Which of these 12 crystals of space group P-3m1 that contain nitrogen has a density of 6.7 g/cm³, give or take 0.3 g/cm³? One candidate at a time, rev-vdW-DF2 calculations in CP2K 2026.2 answer that. The table lists the known mean atomic mass for each candidate.

```json
[
  {"candidate": "AlGa2N3", "mean atomic mass (u)": 34.74},
  {"candidate": "ZrNb2N3", "mean atomic mass (u)": 53.18},
  {"candidate": "YAl5N6", "mean atomic mass (u)": 25.65},
  {"candidate": "HfTaN2", "mean atomic mass (u)": 96.86},
  {"candidate": "TaNbN2", "mean atomic mass (u)": 75.47},
  {"candidate": "Zr2TiN3", "mean atomic mass (u)": 45.39},
  {"candidate": "ZrWN2", "mean atomic mass (u)": 75.77},
  {"candidate": "Sc2AlN3", "mean atomic mass (u)": 26.49},
  {"candidate": "ZrTi2N3", "mean atomic mass (u)": 38.16},
  {"candidate": "ZrW2N3", "mean atomic mass (u)": 83.49},
  {"candidate": "Zr2SiN3", "mean atomic mass (u)": 42.09},
  {"candidate": "Zr2HfN3", "mean atomic mass (u)": 67.16}
]
```

To pick the next candidate, it helps that earlier results for crystals of space group P-3m1 that contain nitrogen show the density mostly rising with the mean atomic mass: a higher mean atomic mass tends to mean a higher density.

Starting with ZrW2N3, the result is 12.9 g/cm³. To bring the value down, ZrTi2N3 is next, as its mean atomic mass is lower (38.16 u). The result is 6.1 g/cm³. A straight line through the last two results puts the target at a mean atomic mass of about 42.16 u. Of those left, Zr2SiN3 comes nearest (42.09 u), and it gives 6.6 g/cm³. Close enough: this is the crystal that was wanted.